Target: a transverse strain of −0.958 % (tolerance 0.100 %) for MgZn5O6 (Cm), adjusted through the strain along [100] under uniaxial stress. Method: rigid-ion Morse, LAMMPS 22 Jul 2025. The computed settings are restricted to -2.4, -1.2, +1.2 and +2.4 %.

The first run, at −2.4 %, gives 0.975 %. The result is too high. The side of the next step is fixed by the fact that a crystal that is stretched in one direction usually shrinks across it, and the run at −1.2 % gave 0.491 %. From a straight line through the previous two runs, the target is expected at about +2.4 %. The next run was therefore made at +2.4 % and gives −1.022 %. With this result inside the tolerance, the search is complete. It required three runs.